## Search over strain along [001] under uniaxial stress for a target minimum direct gap of LuVO4 (I4_1/amd)

It is to be determined at which strain along [001] under uniaxial stress the minimum direct gap of LuVO4 (I4_1/amd) is 3.72 eV, with a tolerance of 0.01 eV. TASK calculations in GPAW are used for this. Relaxation of the crystal structures was carried out earlier with r2SCAN. The runs are limited to -1.2, 0, +1.2 and +2.4 %, and no other settings can be calculated.

A first run was made at 0 %, giving 3.80 eV. This value is too high, and from a single run the direction of the correction cannot be told, so a second run was made at +1.2 %. It gave 3.76 eV. The linear estimate based on the last two runs is about +2.4 %. Since +2.4 % is the nearest available setting, it was chosen, giving 3.72 eV. The tolerance is met, so the search is ended here.

A summary of all runs is given below, arranged in the order of their execution.

| strain (%) | minimum direct gap (eV) |
|---|---|
| 0 | 3.80 |
| 1.2 | 3.76 |
| 2.4 | 3.72 |